# Screening crystals of four elements for a target formation energy

Among 11 crystals of four elements, we look for a formation energy of -0.361 eV/atom, within 0.070 eV/atom, and run PBE in GPAW on one candidate at a time. We start from the mean atomic mass, which the table gives for each candidate.

```
candidate           mean atomic mass (u)
La2InAgAu4 (R-3m)                 161.05
YZr2Al3Ni3 (Imm2)                  58.71
Cs4NbAlBr12 (R-3m)                 89.47
Zn3InAs2P (P-6m2)                  70.25
Zr3Si2GeN8 (C2)                    36.75
AlIn3AsP3 (R3m)                    67.41
SbAs3Te5Se (Cm)                   106.35
Cs5KZnSe4 (Cc)                     98.63
BaSrRu2O6 (Imm2)                   52.31
Ba2SrZr3O9 (P-3m1)                 52.00
CuAgIrRu (P3m1)                   116.18
```

Earlier results for crystals of four elements show that those with a higher mean atomic mass mostly have a higher formation energy. This guides the choice of candidates.

The search starts with Zn3InAs2P and yields -0.064 eV/atom.

Too high. The next candidate, BaSrRu2O6, has a lower mean atomic mass (52.31 u) and yields -1.740 eV/atom.

From a linear estimate, the target lies at a mean atomic mass of about 67.07 u. Among the candidates left, AlIn3AsP3 is closest with 67.41 u, giving -0.328 eV/atom.

The search therefore ends with this crystal after three runs.